Sought: the biaxial strain in the (0001) plane at which the Fermi velocity of Ag (hcp) reaches 13.62 ×10⁵ m/s, within 0.03 ×10⁵ m/s. This is answered by calculations with PBE in VASP. No settings other than -3.6, -2.4, -1.2 and 0 % are available for runs.

The first run is made at 0 %. Result: 13.25 ×10⁵ m/s. An extreme setting was used first and produced a result below the target. Only one side of the range is left to search. -2.4 % gave 13.63 ×10⁵ m/s.

This result lies within the tolerance, so no further runs are needed. Total: two runs. By interpolation, the exact target of 13.62 ×10⁵ m/s corresponds to about -2.34 %.